# Target Fermi velocity in crystals of three elements

Target: a Fermi velocity of 3.3 ×10⁵ m/s, within 0.2 ×10⁵ m/s. Candidates: 13 crystals of three elements. Method: PBEsol in GPAW, one candidate at a time. Structure relaxation was done with r2SCAN prior to the calculations listed here. For all candidates, the mean atomic mass is known in advance:

| candidate | mean atomic mass (u) |
|---|---|
| Cd2SbBr (R-3m) | 106.6 |
| V2SeS (Imm2) | 53.2 |
| TiVGe2 (Pmm2) | 61.0 |
| GaInAs2 (R-3m) | 83.6 |
| HfNbC2 (P4/mmm) | 73.9 |
| In2TeS (R-3m) | 97.3 |
| TaSiC2 (P3m1) | 58.3 |
| TaWMo2 (P2/m) | 139.2 |
| CuPd2Sn (Heusler) | 98.8 |
| CuRh2Sn (Heusler) | 97.0 |
| Hg2TeS (P4/mmm) | 140.2 |
| CuRu2Sn (Heusler) | 96.1 |
| MoSiC2 (P3m1) | 37.0 |

For crystals of three elements, earlier results link the two properties. Those with a higher mean atomic mass mostly have a higher Fermi velocity. The next candidate is chosen on this basis.

First candidate: Cd2SbBr. Result: 7.0 ×10⁵ m/s. The result is above the target. Next is V2SeS, whose mean atomic mass is lower, at 53.2 u. It gives 3.0 ×10⁵ m/s. A straight line through the last two results points to a mean atomic mass of about 57.2 u. So TaSiC2, with 58.3 u, is next. This gives 3.4 ×10⁵ m/s. This is the one that was looked for. The search stops after three runs.